We want the strain along [010] under uniaxial stress at which Zn4TeSe3 (Cm) has a volume per atom of 24.303 Å³, to within 0.010 Å³. The runs use Stillinger-Weber in LAMMPS. The available settings are 0, +1, +2 and +3 %. There are no runs at any other setting.

First run, at +1 %: 24.391 Å³. Current value: too high. The physics says that stretching a crystal usually gives it more volume, so the next setting is 0 %, and it yields 24.299 Å³. Inside the tolerance. The search finishes after two runs. If we interpolate between runs, the value 24.303 Å³ falls at about +0.04 %.